Calculations with SevenNet-0+D3(BJ) in SevenNet 0.13.0 are used to find the share of Rb replaced by K at which the mean nearest-neighbour distance of RbNaTe (half-Heusler) comes to 3.329 Å, allowing a deviation of 0.003 Å. It should be understood that results can be obtained solely at 0, 25, 75 and 100 %.

The first run, at 75 %, gives 3.338 Å. The result lies above the target. To establish which way to move, a second run is made at 25 %, yielding 3.387 Å. The last step was in the wrong direction. A run on the opposite side, at 100 %, gives 3.330 Å. The deviation from the target is within the tolerance, and the search ends here.